**Finding a target density of states near the Fermi level among crystals that contain hafnium**

We look for a density of states near the Fermi level of 0.396 states/eV per atom, within 0.030 states/eV per atom, among 12 crystals that contain hafnium. Each candidate is calculated in turn with PBEsol in VASP.

Here are the volumes per atom of all candidates, taken from earlier calculations.

```
candidate         volume per atom (Å³)
HfNb2MoN4 (P2/m)                 10.64
HfTiCr2N4 (P2/m)                  9.39
ZrHf3CN3 (Pm)                    11.69
SrHfBr2 (P-3m1)                  23.57
Hf3Ti3C4 (P3m1)                  13.48
HfVSi2 (R-3m)                    15.21
Zr3HfC3N (R3m)                   12.41
HfWC2 (P4/mmm)                   11.06
BaLu2Hf (P-6m2)                  29.65
Zr2Hf2C3N (R-3m)                 12.29
Zr2Hf2VN5 (R-3m)                 10.97
HfMoSi (Ima2)                    16.02
```

To choose among the candidates, we use what earlier results show for crystals that contain hafnium: a larger volume per atom mostly comes with a higher density of states near the Fermi level.

We start with BaLu2Hf. Its density of states near the Fermi level comes out as 1.040 states/eV per atom. Above the target. Next is HfMoSi, with a volume per atom of 16.02 Å³, which is smaller. The calculation gives 0.559 states/eV per atom. A linear estimate through the last two points gives a volume per atom of about 11.40 Å³. The remaining crystal closest to that is ZrHf3CN3, at 11.69 Å³. It comes out at 0.265 states/eV per atom. The linear estimate from the last two results is a volume per atom of about 13.62 Å³. The closest remaining candidate is Hf3Ti3C4 (13.48 Å³). It gives 0.381 states/eV per atom. So this crystal meets the target 0.396 states/eV per atom, and no further candidates need to be checked.